For GaP (zinc blende), the question is which biaxial strain in the (001) plane brings the volume per atom to 19.98 Å³ within 0.02 Å³. Calculations with PBEsol in Quantum ESPRESSO were used to find out. The calculations were limited to the settings -1, -0.5, 0, +0.5 and +1 %. Any answer therefore refers to one of these values rather than to a point in between.

The first run, at +1 %, gives 20.30 Å³. It is known that stretching a crystal usually gives it more volume. As the result up to this point was too high, this pointed towards 0 %, which gave 20.10 Å³.

A straight line through the last two runs reaches the target at about -0.60 %. The nearest available setting is -0.5 %, which gives 19.98 Å³. This lies close enough to the target of 19.98 Å³, and the search was therefore stopped after three runs.